For 9 crystals of space group P-6m2 that contain oxygen, the bulk modulus is calculated successively with PBEsol in the unnamed code until one is found with a value of 156.4 GPa, within 0.9 GPa. The table below lists the volume per atom of every candidate, taken from earlier calculations.

| candidate | volume per atom (Å³) |
|---|---|
| ScAlBi2O6 | 13.6 |
| Y2ScAlO6 | 12.5 |
| Ga2AgAuO4 | 11.9 |
| LuGaIn2O6 | 12.8 |
| YGaIn2O6 | 13.1 |
| LuSc2AlO6 | 11.8 |
| Lu2ScAlO6 | 12.1 |
| ScAlIn2O6 | 11.8 |
| LaScO3 | 18.3 |

Prior results for crystals of space group P-6m2 that contain oxygen suggest that the bulk modulus is mostly lower where the volume per atom is larger, and the search makes use of this relation.

The search begins with LuGaIn2O6, for which the calculation gives 163.8 GPa. Since the value exceeds the target, the search turns to a crystal with a larger volume per atom, namely ScAlBi2O6 (13.6 Å³). The result is 155.8 GPa. With 155.8 GPa, ScAlBi2O6 satisfies the target of 156.4 GPa, after two runs.